### Searching crystals of two elements for a chosen minimum direct gap

Which of 9 crystals of two elements has a minimum direct gap of 2.78 eV, within 0.10 eV? We calculate the minimum direct gap with MGGAC in VASP, one candidate at a time. The structures come from an earlier relaxation with r2SCAN+rVV10. For each candidate, the table gives the known mean atomic mass.

```
candidate,mean atomic mass (u)
CS2 (Pa-3),25
CS2 (rutile),25
Se2C (Pa-3),57
PbS2 (P6_3mc),90
MgC2 (rutile),16
SnTe (Pnma),123
SnS2 (P6_3mc),61
Te2C (Pa-3),89
BN (P6_3/mmc),12
```

The choice follows a trend seen in earlier results for crystals of two elements. Those with a higher mean atomic mass mostly have a smaller minimum direct gap. We begin the search with CS2 (rutile) and obtain 3.47 eV. We need a lower value, so we choose SnS2, with a higher mean atomic mass of 61 u. Its result is 2.45 eV. A straight line through the last two results puts the target at a mean atomic mass of about 49 u. Of the candidates left, Se2C comes nearest (57 u), and it gives 3.00 eV. With a target of 2.78 eV, the results and the search rule bound the mean atomic mass below by 57 u and above by 61 u. No untried candidate lies within these bounds, so the search stops after three runs without a result. The closest result is that of Se2C, 3.00 eV.